## Finding the strain along the line at right angles to a shortest lattice vector under uniaxial stress that gives InS (single layer) a chosen band gap

We want to know at which strain along the line at right angles to a shortest lattice vector under uniaxial stress the band gap of InS (single layer) comes to 1.678 eV, allowing a deviation of 0.010 eV. Calculations with PBEsol in VASP give the answer. The runs can only be made at the following settings: 0, +0.8, +1.6 and +3.2 %.

As a starting point, we take +0.8 %. The result is 1.857 eV.

The result lies too high. One point alone does not show the trend, so we add a run at +3.2 %, which yields 1.672 eV.

Since this is close enough to 1.678 eV, the search is complete.

For exactly 1.678 eV, interpolation between the runs gives a setting of about +3.122 %.